Using VASP with r2SCAN, we search for the strain along [010] under uniaxial stress at which Zr3GeO8 (Pmmm) has a volume per atom of 12.165 Å³, to within 0.010 Å³. Runs can be done at 0, +1, +2 and +3 %, but not at any setting in between or beyond.

Our starting point is 0 %, which gives 12.088 Å³. The current result is too low. Given that stretching a crystal usually gives it more volume, the setting +2 % is the sensible next step, and it yields 12.254 Å³.

A straight line through the last two runs reaches the target at about +0.9 %. The nearest available setting is +1 %, which gives 12.170 Å³. That falls close enough to 12.165 Å³, and the search is done.